We look for the biaxial strain in the (001) plane at which Pb6Te3SeS2 (Pmmm) has a density of 7.89 g/cm³. A deviation of up to 0.02 g/cm³ is accepted. The calculations use HSE06 in the unnamed code. We can run calculations at the following settings only: -1.5, -0.75, 0, +0.75 and +1.5 %.

The first setting tried is +0.75 %. The calculation gives 7.73 g/cm³. The last value was too low. It is known that stretching a crystal usually lowers its density. We therefore try -0.75 %. With this setting the result is 7.89 g/cm³. The result lies within the tolerance. The search took two runs in total.